The task is to find, among 10 crystals that contain hafnium, one whose bulk modulus is 59.11 GPa within 4.00 GPa. Calculations use SevenNet-0+D3(BJ) in SevenNet, one crystal at a time.

The table lists the volume per atom of every candidate, taken from earlier calculations.

| candidate | structure | volume per atom (Å³) |
|---|---|---|
| HfTiSe4 | P2_1 | 20.99 |
| HfTi2SiO8 | Immm | 10.30 |
| HfTi2VO8 | Cm | 12.62 |
| Hf2SiSnO8 | Cmm2 | 11.27 |
| HfSiN2O | Cc | 15.14 |
| Ba4Hf2TiPbO12 | I4/mmm | 14.47 |
| Zr3HfS8 | P-43m | 20.13 |
| Hf2TiSnO8 | Immm | 12.03 |
| BaSrHfTiO6 | Pmmm | 13.37 |
| ZrHfGe2O8 | C222 | 12.65 |

Earlier results show a pattern for crystals that contain hafnium. Those with a larger volume per atom mostly have a lower bulk modulus, which guides the next pick.

First: Ba4Hf2TiPbO12, with a bulk modulus of 146.00 GPa. Above the target. A larger volume per atom is tried with HfTiSe4 (20.99 Å³), which gives 59.01 GPa. This is the crystal the search was for, and no further candidate is checked.